Finding a target surface energy among films with (010) faces

I looked among 15 films with (010) faces for a surface energy of 0.34 J/m², within 0.05 J/m². The surface energy was calculated for one candidate after another, with PET-OMat-S+D3(BJ) in UPET 0.3.1. Values of the mean nearest-neighbour distance from earlier calculations are available for all candidates. They are listed here.

<table>
<tr><th>candidate</th><th>crystal structure</th><th>film</th><th>mean nearest-neighbour distance (Å)</th></tr>
<tr><td>HfSiO4(010)</td><td>Cmmm</td><td>6.5 Å</td><td>1.83</td></tr>
<tr><td>AlGaIn3As3N2(010)</td><td>Cm</td><td>5.8 Å</td><td>2.16</td></tr>
<tr><td>Al3InSb2P2(010)</td><td>Cm</td><td>6.3 Å</td><td>2.45</td></tr>
<tr><td>Al2GaAs3(010)</td><td>Imm2</td><td>18.1 Å</td><td>2.45</td></tr>
<tr><td>In3BiS6(010)</td><td>P2_1/m</td><td>5.8 Å</td><td>2.47</td></tr>
<tr><td>TaVO5(010)</td><td>P2_1/m</td><td>5.6 Å</td><td>1.79</td></tr>
<tr><td>SrSiN2(010)</td><td>P2_1/c</td><td>7.3 Å</td><td>1.90</td></tr>
<tr><td>Ga6As5P(010)</td><td>Cm</td><td>11.9 Å</td><td>2.41</td></tr>
<tr><td>TiO2(010)</td><td>Pbca</td><td>13.9 Å</td><td>1.87</td></tr>
<tr><td>Al2GaInS6(010)</td><td>Cm</td><td>5.5 Å</td><td>2.26</td></tr>
<tr><td>Mg4TeSe3(010)</td><td>Cm</td><td>6.5 Å</td><td>2.55</td></tr>
<tr><td>Ga3As2P(010)</td><td>Imm2</td><td>12.0 Å</td><td>2.39</td></tr>
<tr><td>Si3GeO8(010)</td><td>Immm</td><td>9.0 Å</td><td>1.75</td></tr>
<tr><td>Cd2HgTe2S(010)</td><td>Imm2</td><td>8.9 Å</td><td>2.67</td></tr>
<tr><td>BiSbSe3(010)</td><td>Cc</td><td>11.2 Å</td><td>2.70</td></tr>
</table>

I relied on a trend seen in earlier results for films with (010) faces: where the mean nearest-neighbour distance is larger, the surface energy mostly falls.

For the first candidate, Al2GaInS6(010), the surface energy is 0.50 J/m².

The result lies above the target, so the next candidate was Ga3As2P(010), with a larger mean nearest-neighbour distance of 2.39 Å. Its result is 0.83 J/m².

The rule of thumb failed for Ga3As2P(010), whose result moved away from the target. The mean nearest-neighbour distance is not the only factor, so I went on with the search. Since the result is too high, the next candidate has a larger mean nearest-neighbour distance. I chose BiSbSe3(010) (2.70 Å), which gives 0.33 J/m².

This is the crystal sought, with a value that matches 0.34 J/m² within the tolerance.